Searching among crystals of space group Pmn2_1 that contain sulfur for a particular band gap

Among 11 crystals of space group Pmn2_1 that contain sulfur, I looked for a band gap of 1.613 eV to within 0.050 eV, calculating one candidate at a time with PBE in GPAW. All structures were first relaxed with PBEsol, and the calculations start from those.

Here is the mean atomic mass of each candidate, known in advance:

| candidate | mean atomic mass (u) |
|---|---|
| GaCd2AgS4 | 66 |
| InCd2AgS4 | 72 |
| OsSnS | 114 |
| CdSO4 | 35 |
| MgPb2S3 | 89 |
| Ag3AsS4 | 66 |
| ZnCu2SiS4 | 44 |
| ZnCu2PbS4 | 66 |
| CdHgS2 | 94 |
| AlCd2AgS4 | 61 |
| MgCd2S3 | 58 |

For crystals of space group Pmn2_1 that contain sulfur, earlier results show a clear tendency: a higher mean atomic mass mostly comes with a smaller band gap. I let this guide the choice. First up is CdSO4, with a band gap of 3.284 eV. That is too high, so next comes a crystal with a higher mean atomic mass: InCd2AgS4, with 72 u. It gives 0.797 eV. Drawing a straight line through the last two results, I expect the target near a mean atomic mass of 60 u. The closest candidate left is AlCd2AgS4, at 61 u, which gives 1.496 eV. A straight line through the last two results puts the target at a mean atomic mass of about 59 u. Of the remaining candidates, MgCd2S3 comes nearest (58 u), and it gives 1.595 eV. So this is the crystal the search was meant to find.